Finding the right biaxial strain in the (001) plane for the mean nearest-neighbour distance of ZrTi3Si4 (Pm)

The question was at which biaxial strain in the (001) plane the mean nearest-neighbour distance of ZrTi3Si4 (Pm) reaches 2.4869 Å, to within 0.0020 Å. I've tried to answer it with PBEsol calculations in VASP 6.6.1. We can run at -0.75, 0, +0.75 and +1.5 %, but not at anything in between or beyond those.

Starting at +0.75 %, I obtained 2.5079 Å.
Because stretching a crystal usually moves its atoms apart, a value that is too high tells you which side of the range to search. I therefore went to 0 % and got 2.4977 Å.
A linear estimate from the last two points puts the target at roughly -0.79 %, so the next run was at -0.75 %, the closest available setting, giving 2.4877 Å.
That falls within the tolerance, so no further runs were needed.